# Which biaxial strain in the (0001) plane brings TiSiC2 (P3m1) to the wanted band gap

At which biaxial strain in the (0001) plane does TiSiC2 (P3m1) reach a band gap of 1.28 eV, within 0.01 eV? I worked this out with r2SCAN calculations in GPAW 26.7.0. Only -1.5, 0, +1.5 and +3 % are available as settings for these runs.

First I tried 0 % and got 1.38 eV.

The value was above the target, so I added a run at −1.5 % to see the direction. That gave 1.28 eV. This lands close enough to the target of 1.28 eV, and the search ended after two runs.